**Search over biaxial strain in the (0001) plane for a target volume per atom in Nb3CoAgMo3 (R3)**

For Nb3CoAgMo3 (R3) we set out to find the biaxial strain in the (0001) plane at which its volume per atom reaches 16.18 Å³, within 0.02 Å³, by calculation with MACE-MPA-0 in MACE. The set of settings we were able to run comprises -0.75, 0, +0.75 and +1.5 % and nothing else.

We began at 0 % and obtained 16.14 Å³. The value obtained so far was too low, and since stretching a crystal usually gives it more volume, the search moved to +1.5 %, which gave 16.31 Å³.

The runs at 0 % and +1.5 % enclose the target, and a run at +0.75 %, between the two, gave 16.23 Å³. The search ended without a setting that meets the tolerance. The target of 16.18 Å³ lies between the results for the neighbouring settings 0 % and +0.75 %, but neither comes close enough, and the nearer of the two is 0 % with 16.14 Å³. A straight line between the two results reaches the target at about +0.33 %.